This section follows a search for the pressure that gives HfSe2 (CdI2 type) a volume per atom of 23.49 Å³, within 0.10 Å³, the volume per atom being calculated with r2SCAN+rVV10 in the unnamed plane-wave code. Only the settings 0, 1, 2, 3 and 4 GPa are open to calculation, which means that the value in question has to be located within this fixed set.

At 2 GPa, the starting point, the result is 23.91 Å³.

It is known that pressure lowers the volume per atom. With the current value too high, this fixes the side on which the search must continue, and the run with 4 GPa returned 23.03 Å³.

A straight line through the last two runs reaches the target at about 3.0 GPa. The nearest available setting is 3 GPa, which gives 23.44 Å³.

The value is within the tolerance, so the search stops at this point.